Among 13 crystals that contain indium, which one reaches a bulk modulus of 92 GPa within 6 GPa? PBEsol calculations in VASP test one candidate at a time. The following table lists the mean nearest-neighbour distance for every candidate, taken from earlier calculations.

\begin{tabular}{lrr}
\hline
candidate & structure & mean nearest-neighbour distance (Å) \\
\hline
NaIn3 & Cu3Au type & 3.27 \\
LaScInN3 & I4mm & 2.21 \\
Sc3InN4 & C2/m & 2.22 \\
AlInO3 & R-3c & 1.94 \\
GaIn4Sb2P3 & R3m & 2.58 \\
AlIn5As3P3 & P3m1 & 2.54 \\
Mg4GaInAg2S8 & Amm2 & 2.40 \\
InCd2CuS4 & I-42m & 2.37 \\
Sc6InSnB2 & Fm-3m & 2.50 \\
AlGa2In2P5 & R3m & 2.39 \\
In2Ni & antifluorite & 2.65 \\
TiIn3N4 & Pm-3m & 2.29 \\
AlInSbN & P3m1 & 2.16 \\
\hline
\end{tabular}

For crystals that contain indium, earlier results link a larger mean nearest-neighbour distance to a lower bulk modulus in most cases. The choice of the next candidate follows this trend.

First comes AlInO3. Its bulk modulus is 197 GPa.

The result is too high. A crystal with a larger mean nearest-neighbour distance follows, Sc6InSnB2 at 2.50 Å, and gives 86 GPa.

The result lies within the tolerance, so this crystal is the one sought. The search took two runs.